Search over biaxial strain in its plane for the minimum direct gap of Sb2Te2S (single layer)

Sought: the biaxial strain in its plane that gives Sb2Te2S (single layer) a minimum direct gap of 0.78 eV ± 0.01 eV. Method: PBE. Program: GPAW. All structures had been relaxed with r2SCAN before these calculations. Calculations are available only at -2.4, -1.2, 0, +1.2 and +2.4 %.

Run 1: 0 %, result 0.89 eV. Above target, direction unknown. A second run at -2.4 % gives 0.99 eV.

By a linear estimate from the two latest runs, the target lies at about +2.6 %. The run is made at +2.4 %, the nearest possible setting, and gives 0.78 eV. This meets the target within the tolerance. No further runs were made.